**Screening crystals that contain phosphorus for a target band gap**

Which of 13 crystals that contain phosphorus has a band gap of 0.20 eV, within 0.05 eV? Calculations with PBE in FLEUR are run for one candidate at a time. The atomic positions and cell shapes had been optimised with PBEsol in advance.

For each candidate the mean atomic mass is known in advance, as listed below.

| candidate | mean atomic mass (u) |
|---|---|
| In5As2P3 (R3m) | 81.69 |
| Al4SbAs2P (I-4) | 51.31 |
| In4SbAsP2 (P-4m2) | 89.74 |
| Mg3AsP (Pmm2) | 35.76 |
| MgRh6P4 (P-6m2) | 69.61 |
| YAlAsP (R3m) | 55.45 |
| KTiPI (R3m) | 61.21 |
| AlIn3P4 (P-4m2) | 61.92 |
| AlB2PN2 (I-4m2) | 17.93 |
| SnP (rock salt) | 74.84 |
| In2SbP (P3m1) | 95.59 |
| Al4Sb3P (P-4m2) | 63.02 |
| GaSbP2 (Pmmn) | 63.36 |

Earlier work on crystals that contain phosphorus links the mean atomic mass to the band gap inversely. Where the mean atomic mass is higher, the band gap mostly falls. This guides the selection.

YAlAsP is calculated first. The result is 1.43 eV. Since the result is too high, a candidate with a higher mean atomic mass is chosen. In2SbP has a mean atomic mass of 95.59 u and gives 0.00 eV. A linear estimate from the last two results places the target near a mean atomic mass of 89.98 u. The closest remaining candidate is In4SbAsP2, at 89.74 u. Its result is 0.00 eV. This result is too low. A crystal with a lower mean atomic mass is taken next. This is In5As2P3, with a mean atomic mass of 81.69 u, and it gives 0.18 eV. This is the crystal that was looked for. No further candidate needs to be examined.